At which strain along [1-100] under uniaxial stress does the transverse strain of GaN (wurtzite) come to -0.27 %, within 0.05 %? Calculations with PBEsol in VASP 6.6.1 answer this. Calculations can be run only at the following settings: -2, -1, +1 and +2 %.

We start at -2 %, which gives 0.50 %. So far the result is too high. It is known that a crystal that is stretched in one direction usually shrinks across it, and this points to -1 % as the next setting. That run gives 0.25 %.

A linear estimate from the last two runs puts the target at about +1.1 %. We run the nearest available setting, +1 %, and get -0.24 %. The value falls within the tolerance of the target, which completes the search in three runs.